The question is which of 10 crystals of space group Pm-3n has a mean nearest-neighbour distance of 2.604 Å, within 0.005 Å. I calculated the mean nearest-neighbour distance for one candidate at a time, with r2SCAN in GPAW. Below is the mean atomic mass of each candidate, known before the search.

| candidate | mean atomic mass (u) |
|---|---|
| Ti3Hg | 86.0 |
| Ti3Ir | 84.0 |
| Mo3Si | 79.0 |
| W | 183.8 |
| PtW3 | 186.7 |
| Ti3Ag | 62.9 |
| Ta3Ge | 153.9 |
| Ti3Cu | 51.8 |
| Nb3Ge | 87.8 |
| V3Ge | 56.4 |

For crystals of space group Pm-3n, earlier results link the two properties. Those with a higher mean atomic mass mostly have a larger mean nearest-neighbour distance. I picked candidates on that basis. I started with V3Ge, which gives 2.447 Å. Too low, so I picked W, whose mean atomic mass is higher at 183.8 u. Its result is 2.603 Å. That matches the target of 2.604 Å. The search ends with this crystal, after two runs.